Using MACE with MACE-MPA-0, runs at several settings were made to find the share of Pd replaced by Rh at which the bulk modulus of Pd8Mo (I4/mmm) is 199 GPa, within 9 GPa. Only the settings 12.5, 62.5, 87.5 and 100 % were available for the runs.

The first run, at 100 %, gives 276 GPa.

Run one used an end setting and came out too high. That leaves settings on one side only. Next is 87.5 %, which gives 252 GPa.

A linear estimate from the last two runs puts the target near 60 %, so I chose the nearest available setting, 62.5 %, where the result is 223 GPa.

The last step went in the right direction but not far enough, so the next run was made further on at 12.5 %, which gives 180 GPa.

Neither 12.5 % nor 62.5 % meets the tolerance, although the target of 199 GPa lies between their results and the two settings are neighbours. The closest result is 180 GPa, from 12.5 %. Drawing a straight line between both results gives about 35 % for the target.